This search concerns 11 crystals that contain zirconium, of which one with a mean nearest-neighbour distance within 0.0200 Å of 2.5360 Å is to be found. Each candidate is evaluated separately in GPAW with PBEsol. The mean atomic mass of each candidate is already known and is listed below.

```
candidate	mean atomic mass (u)
Zr2HfTiSe8 (P-42m)	87
ZrH2 (I4/mmm)	31
ZrAlMo4N6 (P-3m1)	49
ZrHfN2F2 (P-4m2)	56
ZrTi3 (P6_3/mmc)	59
ZrGa (Pnma)	80
ZrP2S6 (Fdd2)	38
ZrHfCO (P4/mmm)	74
ZrTaSi2 (Pmc2_1)	82
ZrNi2Sb (P6_3/mmc)	83
ZrHfV2Si4 (Pmmm)	60
```

For crystals that contain zirconium, earlier results indicate that the mean nearest-neighbour distance is mostly larger where the mean atomic mass is higher. The candidates are chosen on this basis.

ZrP2S6 was calculated first and yielded 2.0888 Å.

As the last result is too low, ZrHfV2Si4, with a higher mean atomic mass (60 u), was calculated next and gave 2.5383 Å.

This crystal reproduces 2.5360 Å within the tolerance and is therefore the one that was looked for.